The aim here is to find the pressure at which the maximum zone-centre phonon frequency without LO shift of MgCN2 (R-3m) reaches 2258 cm⁻¹, within 6 cm⁻¹. The calculations use PBEsol in VASP. Calculations were possible only at 0, 4, 8, 12 and 16 GPa.

Starting with 0 GPa, we get 2145 cm⁻¹. With the first run at an extreme setting and its value too low, every remaining setting lies on one side of it. Of these, we take 4 GPa next, and it gives 2177 cm⁻¹. Going by a straight line through the last two runs, the target lies at about 14.1 GPa. So the next run is at 16 GPa, the nearest possible setting, which gives 2257 cm⁻¹. Since the result now agrees with the target within the tolerance, no further runs are needed.